A search through crystals that contain thallium for a given minimum direct gap

This search covers 11 crystals that contain thallium. The goal is a minimum direct gap of 2.784 eV, within 0.090 eV. Candidates are calculated one at a time with PBEsol in the unnamed code. Previous calculations provide the formation energy for all candidates. They are listed in the following table.

```
candidate  structure  formation energy (eV/atom)
TlPbI3          Cmcm                     −0.7963
Tl2CuAuO2       C2/m                     −0.3484
InTlS2        I4/mcm                     −0.5241
LuTlTe2       I4/mcm                     −0.7462
YTlO3            R32                     −2.1263
Tl2SiF6        Fm-3m                     −2.6463
NbTlO4          P2/c                     −1.8973
TlCu7O4         C2/m                     −0.3996
VTlO3           Pbcm                     −1.9414
NaTlPb2I6     P4/mmm                     −0.7279
TlBiS2      P6_3/mmc                     −0.4342
```

Earlier results for crystals that contain thallium show a trend. Those with a higher formation energy mostly have a smaller minimum direct gap. We use this to choose the next candidate. First comes TlBiS2. The calculated minimum direct gap is 0.354 eV. This is too low. So we pick a crystal with a lower formation energy: VTlO3, with −1.9414 eV/atom. It gives 2.788 eV. The tolerance is met. We have found the crystal we were looking for.